Calculations with PBEsol, run in GPAW 26.7.0, are used to locate the pressure at which the lattice parameter a of KYSn2O6 (Amm2) comes to 8.01 Å, with a tolerance of 0.01 Å. Calculations are available at 0, 2.5, 5 and 7.5 GPa and at no other settings.

The first run, at 0 GPa, gives 8.09 Å. The value so far is too high. Since pressure usually shortens the lattice parameters, the next setting is 5 GPa, which gives 8.01 Å. This lies within the tolerance of the target, and the search ends after two runs.